Dependence of the lattice parameter a of TiAl3 (I4/mmm) on pressure

The pressure at which the lattice parameter a of TiAl3 (I4/mmm) reaches 3.745 Å, within 0.005 Å, is determined from PET-OMat-S calculations performed with UPET. Only the settings 0, 3, 6 and 9 GPa were accessible to the calculations.

The first run, at 0 GPa, gives 3.839 Å. The value obtained so far was too high. Since pressure usually shortens the lattice parameters, the search was moved to 3 GPa, where 3.803 Å was obtained. Linear estimation based on the last two runs gives a setting of about 7.8 GPa. The run at 9 GPa, the closest available, results in 3.745 Å. With this value, the target of 3.745 Å is reached within the tolerance after three runs, and the search was stopped.